To find the thickness of a film with (100) faces at which MgGeN2 (Pna2_1) has a surface energy of 1.734 J/m² within 0.006 J/m², runs at several settings are calculated with PBEsol in the unnamed code. Calculations are available only at 5.5, 8.3, 11 and 13.8 Å.

At 5.5 Å, the first calculation gives 1.640 J/m².

At the first setting, which lies at the edge of the range, the value was too low. The search continues on the only side left, with 8.3 Å, and the result is 1.736 J/m². The target is reached within the tolerance, and the search finishes here.